This study addressed the biaxial strain in the (100) plane required for a density of 5.323 g/cm³ in VMnB4 (Pmmm), within 0.020 g/cm³. The density was calculated with MACE-MPA-0 using MACE. Only the settings -2.4, -1.2, 0, +1.2 and +2.4 % were available for the calculations.

A first calculation was performed at 0 % and yielded 5.433 g/cm³.

The result was too high, so the next setting was taken on the side indicated by the relation that stretching a crystal usually lowers its density. +1.2 % was then calculated, giving 5.333 g/cm³. The target of 5.323 g/cm³ was thus met within the tolerance, and no further runs were made.